Identifying a crystal with a specified change in volume per atom among point defects in crystals that contain selenium

This section searches 11 point defects in crystals that contain selenium for a change in volume per atom of 0.9 %, with a tolerance of 0.1 %. The change in volume per atom of each candidate is computed in turn with MACE at the MACE-MPA-0+D3(BJ) level.

The following table gives the distance to the site's neighbours of every candidate. These values come from earlier calculations.

| candidate | crystal structure | defect | mean distance to neighbours (Å) |
|---|---|---|---|
| WMoTe2Se2 | P3m1 | As-doped, cell of 24 atoms | 2.560 |
| Bi2SeO2 | I4/mmm | 12.5% Te | 3.568 |
| Sn4Se7S | P3m1 | Sb-doped, cell of 36 atoms | 2.978 |
| In4TeSe2S | P3m1 | 25% As | 2.626 |
| MgZn3Se2S2 | P3m1 | Cu-doped, cell of 32 atoms | 2.397 |
| HfSeS | P3m1 | N-doped, cell of 27 atoms | 2.043 |
| Sb2As2Te3Se3 | R3m | I-doped, cell of 30 atoms | 3.127 |
| Sn2SeS3 | P3m1 | As-doped, cell of 36 atoms | 2.679 |
| Ga2SeS | P-6m2 | Si-doped, cell of 32 atoms | 2.291 |
| HfPtSnSe6 | P3m1 | Ti-doped, cell of 36 atoms | 2.570 |
| GaIn3Te2Se2 | P3m1 | 12.5% I | 2.939 |

The choice was guided by earlier results for point defects in crystals that contain selenium, in which a larger distance to the site's neighbours mostly comes with a larger change in volume per atom. The search begins with Sb-doped Sn4Se7S, which gives -1.1 %. Since the value is too low, the next candidate should have a larger distance to the site's neighbours. Bi2SeO2 with 12.5% Te (3.568 Å) is chosen and gives 1.0 %. With this result the search is complete: this crystal is the one required.